Biaxial strain in the (001) plane required for a target in-plane stress in Ta2VMn (P2/m)

At which biaxial strain in the (001) plane does the in-plane stress of Ta2VMn (P2/m) come to −5.364 GPa, within 0.600 GPa? Calculations with vdW-DF-cx in SIESTA are used to answer this. The available settings are limited to -2, -1, +1 and +2 %.

The initial run is at +2 %. It gives 5.911 GPa. The next run uses +1 % and gives 3.029 GPa. It was chosen because the value so far is too high and more stretching needs more tensile stress. From a straight line through the two latest points, the target lies at about −1.9 %. At −2 %, the nearest setting, the result is −5.664 GPa. This meets the target within the tolerance. The search ends after three runs.